Which of 17 films that contain antimony has a band gap of 2.5 eV, within 0.1 eV? We calculated the band gap with r2SCAN in the unnamed code, one candidate at a time. Earlier calculations provide the mean nearest-neighbour distance for all candidates. The table lists them.

| candidate | crystal structure | film | mean nearest-neighbour distance (Å) |
|---|---|---|---|
| AlGaSbP(11-20) | R3m | 8.3 Å | 2.42 |
| La2SbTe3(100) | P4/nmm | 11.1 Å | 3.18 |
| CaMg2Sb2(10-11) | P-3m1 | 7.1 Å | 2.81 |
| Sr2Ca2BiSbO(100) | I4mm | 9.5 Å | 2.73 |
| AuSnSb(001) | P2_13 | 6.6 Å | 2.64 |
| Al2Ga3SbP4(11-20) | R3m | 3.9 Å | 2.32 |
| GaSb(110) | zinc blende | 17.1 Å | 2.64 |
| ZnSb(001) | Pbca | 4.0 Å | 2.52 |
| MgSb2O6(100) | P4_2/mnm | 7.0 Å | 1.94 |
| GaInSb2(100) | Pmn2_1 | 4.5 Å | 2.66 |
| Ti5AlSb2(101) | I4/mcm | 4.6 Å | 2.69 |
| LaPd2Sb2(100) | P4/nmm | 9.3 Å | 2.73 |
| ThSb(001) | rock salt | 18.9 Å | 3.14 |
| GaHgSbTe(11-20) | R3m | 6.6 Å | 2.66 |
| InBiSbAs(11-20) | R3m | 6.2 Å | 2.81 |
| Sr2GaSbO6(100) | I4/m | 5.5 Å | 1.99 |
| GaIn4Sb3As2(010) | Cm | 6.7 Å | 2.65 |

Earlier results for films that contain antimony show that those with a larger mean nearest-neighbour distance mostly have a smaller band gap. We used this to guide the choice.

The first calculation, for AlGaSbP(11-20), gives 1.2 eV. The result falls short of the target. MgSb2O6(100), with its smaller mean nearest-neighbour distance of 1.94 Å, gives 2.4 eV. Its value matches 2.5 eV within the tolerance, so this crystal is the one we looked for.